We have 10 films with (110) faces and want one whose electron affinity is 0.901 eV, give or take 0.100 eV. We calculate the electron affinity for one candidate after another with PBE0@PBE in GPAW. The geometry comes from another method: we relax each crystal structure with PBEsol before computing anything else. Here is the band gap for each candidate, taken from earlier calculations.

| candidate | crystal structure | film | band gap (eV) |
|---|---|---|---|
| ZrHfO4(110) | I4_1/a | 7.1 Å | 6.3 |
| Pb3TeSe2(110) | I4/mmm | 9.3 Å | 1.7 |
| In2Ge2O7(110) | C2/m | 5.2 Å | 4.1 |
| ZnSe(110) | zinc blende | 12.0 Å | 3.5 |
| ZnSe2(110) | Pa-3 | 6.6 Å | 2.4 |
| Si2Ge(110) | C2/m | 11.1 Å, H-capped | 2.4 |
| GaP(110) | zinc blende | 13.5 Å | 2.2 |
| GaAgSe2(110) | I-42d | 4.2 Å | 3.9 |
| RbBr(110) | CsCl type | 14.4 Å | 5.6 |
| CsI(110) | CsCl type | 19.1 Å | 5.2 |

We lean on a trend from earlier results. In films with (110) faces, the ones with a larger band gap mostly show a smaller electron affinity, and that tells us where to look.

The first candidate is In2Ge2O7(110), which gives 5.114 eV.

The result is above the target, so we go for a larger band gap. With RbBr(110), at 5.6 eV, we get 0.898 eV.

This crystal meets 0.901 eV, and we need to look no further.